One at a time, 12 crystals of 5 elements are calculated with optB88-vdW in VASP 6.6.1 until one has a band gap of 0.7 eV, within 0.1 eV. All structures had first been relaxed, using PBEsol.

Each candidate comes with a known mean atomic mass, listed below.

<table>
<tr><th>candidate</th><th>mean atomic mass (u)</th></tr>
<tr><td>ZnCoCu4Pb2Se8 (Amm2)</td><td>89.0</td></tr>
<tr><td>Cd10Hg2Te10SeS (P1)</td><td>121.3</td></tr>
<tr><td>Li2AlGaTe2Se2 (P1)</td><td>65.5</td></tr>
<tr><td>GaAg2BTe2Se2 (C2)</td><td>88.7</td></tr>
<tr><td>Li4TaNb2BiO12 (R3)</td><td>39.8</td></tr>
<tr><td>BaLiAgGeSe4 (I-4)</td><td>80.1</td></tr>
<tr><td>BaSrZrTiO6 (F-43m)</td><td>46.0</td></tr>
<tr><td>Cd2Sn5PbTe6Se2 (Fmmm)</td><td>121.8</td></tr>
<tr><td>KSrHfBiO6 (F-43m)</td><td>61.0</td></tr>
<tr><td>AlGaIn4Sb2As4 (P3m1)</td><td>91.6</td></tr>
<tr><td>BaAlBO3F2 (P-62c)</td><td>32.6</td></tr>
<tr><td>SrZrSnPbO6 (P4/mmm)</td><td>60.1</td></tr>
</table>

In earlier results for crystals of 5 elements, mean atomic mass and band gap mostly move in opposite directions, a higher mean atomic mass coming with lower values of band gap. The next candidate is chosen accordingly.

For Cd2Sn5PbTe6Se2, the first candidate, the band gap is 0.0 eV.

Too low. Moving to a lower mean atomic mass, the next candidate is Cd10Hg2Te10SeS (121.3 u), which yields 0.2 eV.

The value is too low, so AlGaIn4Sb2As4 is tried next for its lower mean atomic mass of 91.6 u. It gives 0.0 eV.

AlGaIn4Sb2As4 does not follow the rule of thumb: its result is further from the target. Other factors besides the mean atomic mass play a part, and the search continues. Since the value is too low, the next candidate should have a lower mean atomic mass. That is GaAg2BTe2Se2, at 88.7 u, and it yields 0.8 eV.

Being close enough to 0.7 eV, this crystal ends the search.